### A crystal with a target elastic constant C33 among crystals that contain barium

The question is which of 10 crystals that contain barium has an elastic constant C33 of 77.87 GPa, within 2.00 GPa. I calculated the elastic constant C33 one candidate at a time with PET-OMAD-S in UPET 0.3.1.

Here is the volume per atom for each candidate, taken from earlier calculations:

| candidate | structure | volume per atom (Å³) |
|---|---|---|
| BaPb3Se2S2 | R-3m | 28.7 |
| BaLaAl2Si2 | P6/mmm | 25.0 |
| BaHI | P4/nmm | 27.6 |
| BaCaPd4Bi4 | I4/mmm | 25.4 |
| BaPb2 | CdI2 type | 36.5 |
| BaMgAgGe2 | I-4m2 | 22.9 |
| BaSi2 | P6/mmm | 24.4 |
| Ba2TiMoO6 | P4/mmm | 12.8 |
| BaWMoPbO8 | I-4 | 15.6 |
| BaRu2As2 | I4/mmm | 20.8 |

In earlier results for crystals that contain barium, the ones with a larger volume per atom mostly had a lower elastic constant C33, which is what I used here. For BaHI, my first candidate, the elastic constant C33 is 32.72 GPa. That is too low. The next candidate has a smaller volume per atom. It is BaSi2, at 24.4 Å³, and it gives 86.64 GPa. Fitting a straight line to the last two results, the target should be at a volume per atom of roughly 24.9 Å³. The closest remaining candidate is BaLaAl2Si2 (25.0 Å³), which gives 76.72 GPa. This crystal is the one I was searching for.